Searching crystals of three elements for a wanted band gap

The task is to find a crystal among 15 crystals of three elements whose band gap is 1.62 eV. A deviation of 0.10 eV is allowed. We calculate one candidate after another with HSE06@PBE in GPAW. The atomic positions and cells had already been relaxed with PBE+D3(BJ). The table below lists the candidates with their known mean atomic mass.

\begin{tabular}{lrr}
\hline
candidate & structure & mean atomic mass (u) \\
\hline
AlIO & Pmmn & 56.6 \\
Zr2Hf3S10 & P-3m1 & 69.2 \\
Sb2S2O & P4/nmm & 64.7 \\
Al8Se5S3 & Pm & 44.2 \\
BPS4 & I222 & 28.3 \\
MgPbO2 & P4mm & 65.9 \\
NbSe2Br2 & C2/m & 82.1 \\
Zn3SeS2 & C222 & 56.5 \\
Mg2BrCl3 & P3m1 & 39.1 \\
ZrHfS4 & C2/m & 66.3 \\
InAgI4 & P2/m & 121.7 \\
HfPt2Se6 & C2/m & 115.8 \\
W2TeSe3 & P-6m2 & 122.0 \\
WMoSe4 & P-6m2 & 99.3 \\
BNO2 & Pmm2 & 14.2 \\
\hline
\end{tabular}

Earlier results for crystals of three elements show a trend. Those with a higher mean atomic mass mostly have a smaller band gap. We use this to choose the next candidate.

First comes Al8Se5S3. The calculated band gap is 1.88 eV.

The result is above the target. The next candidate should have a higher mean atomic mass. We take Zn3SeS2, whose mean atomic mass is 56.5 u. It gives 2.20 eV.

Zn3SeS2 did not behave as the rule of thumb predicts. Its result moved away from the target. The mean atomic mass is only a rough guide. We go on. We are above the target. Next is Zr2Hf3S10, with a higher mean atomic mass of 69.2 u. Its result is 1.67 eV.

The target of 1.62 eV is met by Zr2Hf3S10, with 1.67 eV. In total we made three runs.